# Finding the strain along [100] under uniaxial stress at which BaTe3 (P-42_1m) reaches a target volume per atom

Calculations with PBEsol in GPAW are used to locate the strain along [100] under uniaxial stress at which BaTe3 (P-42_1m) has a volume per atom of 33.29 Å³, within 0.02 Å³. Calculations are available only at -1.2, 0, +1.2 and +2.4 %.

Beginning at 0 %, the calculation returns 33.01 Å³. It is known that stretching a crystal usually gives it more volume. Given a result that is too low, the search continued with +1.2 %, which gave 33.15 Å³. A straight line through the last two runs reaches the target at about +2.4 %. The nearest available setting is +2.4 %, which gives 33.29 Å³. This lies within the tolerance, and the search ends after three runs.